## Determination of the thickness of a film with (001) faces that yields a target mean nearest-neighbour distance in SnO2 (Pbcn)

At which thickness of a film with (001) faces does the mean nearest-neighbour distance of SnO2 (Pbcn) attain 2.000 Å, within a tolerance of 0.001 Å? This question is addressed by rigid-ion Morse calculations in LAMMPS 22 Jul 2025. The set of settings at which runs were possible comprises 5.3, 7.9, 10.5 and 13.1 Å and no others.

We begin at 10.5 Å, which gives 1.995 Å. The value lies below the target. To establish the direction of change, a second run at 5.3 Å is made, giving 1.978 Å. Reversing direction after the unfavourable step, we perform a run at 13.1 Å, which gives 2.000 Å. The value thus meets the target of 2.000 Å within the stated tolerance, and the search ends here after three runs.

A summary of all runs, arranged in the order in which they were made, is provided below.

```
thickness (Å)  mean nearest-neighbour distance (Å)
10.5                                         1.995
5.3                                          1.978
13.1                                         2.000
```